# Searching crystals that contain phosphorus for a target Debye temperature

Which of 11 crystals that contain phosphorus has a Debye temperature of 350.4 K, within 20.0 K? We calculate the Debye temperature one candidate at a time with MACE-MPA-0 in MACE.

Earlier calculations give the mean nearest-neighbour distance of each candidate, listed below.

```
candidate     structure  mean nearest-neighbour distance (Å)
MnRhP4             P2/m                                2.261
Al2In2BiP3           Pm                                2.499
Sr2LaTaP4          C2/m                                2.747
Co3Bi2P2           C2/m                                2.340
Al4Ga2SbAs4P       C222                                2.456
Hf4BiAsP2         P-6m2                                2.645
AlB2PN2           I-4m2                                1.752
In3As2P            P3m1                                2.629
Y4PClO4            P2/m                                2.372
Al3Ga2InP6           Pm                                2.394
Cu3Sb2P4          P-43m                                2.498
```

For crystals that contain phosphorus, earlier results mostly pair a larger mean nearest-neighbour distance with a lower Debye temperature. Candidates are picked with this in mind.

The first candidate is Hf4BiAsP2, with a Debye temperature of 313.1 K. The value lies below the target. Next is In3As2P, whose mean nearest-neighbour distance of 2.629 Å is smaller, and it gives 231.5 K. The result of In3As2P moved away from the target, against the rule of thumb, so mean nearest-neighbour distance is not all that counts. The search continues. Since the result falls short, the next pick has a smaller mean nearest-neighbour distance: Al4Ga2SbAs4P at 2.456 Å, yielding 338.6 K. Here the search ends, since this is the crystal that was looked for.